For InMo3Te3 (P6_3/m), the aim is a strain normal to the plane of 0.64 % within 0.09 %, reached by varying the biaxial strain in the (0001) plane. The runs use r2SCAN in the unnamed code. Runs can be carried out at -3, -1.5, +1.5 and +3 %, and at no other setting.

Starting at +1.5 %, the calculation returns −0.31 %.

It is known that a crystal that is stretched in a plane usually gets thinner across it. As the result so far is too low, the search moves to −3 %, where the value is 0.80 %.

With the target bracketed by −3 % and +1.5 %, the search continues at −1.5 %, where the result is 0.37 %.

Between the neighbouring settings −3 % and −1.5 % the result passes the target of 0.64 %, yet neither value is within the tolerance. The best available approximation is −3 %, which gives 0.80 %. Linear interpolation places the target at roughly −2.4 %.